Goal: find which of 10 crystals that contain ruthenium has a volume per atom of 11.67 Å³, within 0.20 Å³. Candidates are calculated one at a time with PBEsol in VASP 6.6.1.

For guidance, the table gives the mean atomic mass of every candidate, already known.

<table>
<tr><th>candidate</th><th>structure</th><th>mean atomic mass (u)</th></tr>
<tr><td>GdRu3</td><td>Cu3Au type</td><td>115.11</td></tr>
<tr><td>NiAgRu2</td><td>R-3m</td><td>92.18</td></tr>
<tr><td>NbRu2Mo</td><td>P4mm</td><td>97.75</td></tr>
<tr><td>Ni7Ru</td><td>Im-3m</td><td>63.99</td></tr>
<tr><td>Ru4Mo</td><td>P-6m2</td><td>100.05</td></tr>
<tr><td>Ni6Ru2Si3Ge</td><td>P3m1</td><td>59.27</td></tr>
<tr><td>NbCo2Ru</td><td>Pmm2</td><td>77.96</td></tr>
<tr><td>Nb4Fe3RuSb4</td><td>P-43m</td><td>93.94</td></tr>
<tr><td>Fe4Co5NiRu2</td><td>I4/mmm</td><td>64.91</td></tr>
<tr><td>CaRuO3</td><td>I4/mcm</td><td>37.83</td></tr>
</table>

Earlier results for crystals that contain ruthenium show that those with a higher mean atomic mass mostly have a larger volume per atom. This guides the choice.

1. The first candidate is Ru4Mo, with a volume per atom of 13.72 Å³.
2. Since the value is too high, we pick NbCo2Ru, whose mean atomic mass is lower at 77.96 u. The result is 12.48 Å³.
3. A straight line through the last two results puts the target at a mean atomic mass of about 63.53 u. Of the remaining candidates, Ni7Ru comes nearest (63.99 u) and gives 10.90 Å³.
4. A straight line through the last two results meets the target at a mean atomic mass of about 70.80 u, so we calculate Fe4Co5NiRu2, the nearest remaining at 64.91 u, and get 11.02 Å³.

The search has ended without a match. The results so far and the search rule put the wanted mean atomic mass between 64.91 u and 77.96 u, but no untried candidate falls in that range. The closest result came from Fe4Co5NiRu2, with 11.02 Å³.